Out of 12 crystals that contain cadmium, the search looks for one with an effective hole mass of 1.59 mₑ ± 0.06 mₑ. Each candidate is calculated in turn with LDA in CP2K.

The minimum direct gap of each candidate is known from earlier calculations and is listed below.

```
candidate	structure	minimum direct gap (eV)
MgCd2S3	P6_3mc	1.401
Zn4CdS5	I-4m2	1.686
ZnCdC2O6	R-3	4.111
Na2CdCl2F2	P4/mmm	3.634
ZnCd4Se2S3	Imm2	0.584
CdCO3	R-3c	3.744
Al2CdTe4	I-4	1.835
Mg4Cd3O7	Imm2	1.106
Mg2CdSn5Se8	Pm	0.556
MgCd2HgSe4	I-42m	0.474
Cd5TeSeS3	Imm2	0.354
MgAlGa3CdSe8	R3m	0.555
```

In earlier results for crystals that contain cadmium, the effective hole mass was mostly larger when the minimum direct gap was larger. This tendency is used to select among the candidates.

For ZnCd4Se2S3, the first crystal calculated, the effective hole mass is 0.21 mₑ. This result is too low. A crystal with a larger minimum direct gap is therefore next. This is ZnCdC2O6, with a minimum direct gap of 4.111 eV. It gives 1.62 mₑ. As the result falls within the tolerance, this crystal is the one the search was for.